The target is a volume per atom of 10.19 Å³ for NbAlO4 (Pnc2), within 0.02 Å³. The setting to vary is biaxial strain in the (100) plane. Each run uses MACE-MPA-0 in MACE. The settings at which a calculation may be performed are restricted to -2.25, -1.5, -0.75 and 0 %.

A first calculation at −1.5 % gives 10.30 Å³. So far the result was too high. It is known that stretching a crystal usually gives it more volume. That pointed to −2.25 % as the next setting. The run gave 10.19 Å³. This is within the tolerance. The search ends here.